## The band gap across crystals of space group P-3m1 and the search for a target value

We ask which of 11 crystals of space group P-3m1 has a band gap of 1.97 eV, within 0.20 eV, and calculate the band gap one candidate at a time with HSE06 in VASP. A relaxation with r2SCAN precedes these calculations and fixes the structures. We start from the mean atomic mass, which the table gives for each candidate.

| candidate | mean atomic mass (u) |
|---|---|
| SrAl2C2 | 33.12 |
| Sr2CaS3 | 51.92 |
| Pb3TeSe2 | 151.19 |
| BaSr2Hf3O9 | 66.14 |
| La2S3 | 74.80 |
| SrCd2Sb2 | 111.19 |
| Sr2CaO3 | 43.89 |
| BaSr2Ti3O9 | 40.01 |
| Cd3TeSe2 | 103.80 |
| AuPd | 151.69 |
| BaSr2Zr3O9 | 48.68 |

Among crystals of space group P-3m1, a higher mean atomic mass mostly goes with a smaller band gap, according to earlier results. The search uses this to pick the next candidate.

The first candidate is Sr2CaO3, and its band gap comes out as 4.85 eV.

Too high. The next candidate, Cd3TeSe2, has a higher mean atomic mass (103.80 u) and yields 0.00 eV.

From a linear estimate, the target lies at a mean atomic mass of about 79.47 u. Among the candidates left, La2S3 is closest with 74.80 u, giving 3.18 eV.

After three runs, the search ends without a match. The results so far and the search rule place the mean atomic mass of the wanted crystal between 74.80 u and 103.80 u, yet none of the untried candidates falls in that range. The closest result belongs to La2S3, at 3.18 eV.